This section searches 10 crystals of space group Amm2 for one whose effective electron mass is 0.23 mₑ, within 0.03 mₑ. Each candidate is calculated in turn with PBEsol in Quantum ESPRESSO. Earlier calculations provide the band gap for every candidate, as listed in the table.

| candidate | band gap (eV) |
|---|---|
| TaVSb2O10 | 1.30 |
| KYTi2O6 | 2.16 |
| Li8ZrSnO8 | 3.25 |
| Mg2Cd2TeSeS2 | 1.04 |
| SrCaSn2O6 | 1.35 |
| Zn2Cd2TeSeS2 | 0.55 |
| Li4SiPCN3 | 1.41 |
| Mg3CdO4 | 1.71 |
| Zr2HfSiO8 | 3.50 |
| PbTiO3 | 1.92 |

In earlier results for crystals of space group Amm2, a larger effective electron mass is mostly found together with a larger band gap. This helps in picking the next candidate. The first candidate is Mg3CdO4, and its effective electron mass comes out as 0.31 mₑ. This is too high, so a crystal with a smaller band gap is next: Li4SiPCN3, whose band gap is 1.41 eV. It gives 0.60 mₑ. For Li4SiPCN3, the value moved away from the target. The band gap is evidently not the only factor, and the search continues. With the value too high, a candidate with a smaller band gap follows. Zn2Cd2TeSeS2, whose band gap is 0.55 eV, gives 0.09 mₑ. The last two results, joined by a straight line, point to a band gap of about 0.79 eV. Running Mg2Cd2TeSeS2 (1.04 eV), the nearest remaining, gives 0.16 mₑ. A straight line through the last two results puts the target at a band gap of about 1.53 eV. Of the candidates left, SrCaSn2O6 comes nearest (1.35 eV), and it gives 0.21 mₑ. The search ends here, as this crystal is the one that was looked for.